We want to know at what uniaxial strain along z the energy above the undeformed crystal of CsSnI3 (cubic perovskite) comes to 1.0 meV/atom, give or take 0.3 meV/atom. To find out, we run PBEsol in the unnamed plane-wave code. Calculations are limited to this set: -3, -2.4, -1.8 and -1.2 %.

At -3 %, our first calculation gives 6.5 meV/atom. The result so far is too high. Since the energy rises as the crystal is deformed further, the next run uses -2.4 %, which gives 4.1 meV/atom. We moved in the right direction but are not there yet. The next run, further on at -1.8 %, gives 2.2 meV/atom. The direction was right but the step was too small. Going on to -1.2 %, we get 1.0 meV/atom. That falls within the tolerance, so the search is finished.

The following table gives each run mentioned so far, in the order in which it was made.

```json
[
  {"strain (%)": -3, "energy above the undeformed crystal (meV/atom)": 6.5},
  {"strain (%)": -2.4, "energy above the undeformed crystal (meV/atom)": 4.1},
  {"strain (%)": -1.8, "energy above the undeformed crystal (meV/atom)": 2.2},
  {"strain (%)": -1.2, "energy above the undeformed crystal (meV/atom)": 1.0}
]
```